# Strain along [0001] under uniaxial stress required for a target minimum direct gap in CdTe (wurtzite)

This memo describes a search for the strain along [0001] under uniaxial stress at which CdTe (wurtzite) has a minimum direct gap of 1.17 eV, within 0.01 eV. Each run is a calculation with r2SCAN in the unnamed plane-wave code. Only the settings -1, -0.5, 0, +0.5 and +1 % can be used for the calculations.

At 0 %, the first calculation gives 1.21 eV. The value is above the target. With only one run it is not yet clear which direction lowers it, so the next run is at -0.5 %, which gives 1.23 eV.

A linear estimate from the last two runs puts the target at about +1.00 %. We run the nearest available setting, +1 %, and get 1.17 eV. With 1.17 eV at +1 %, the target of 1.17 eV is met after three runs.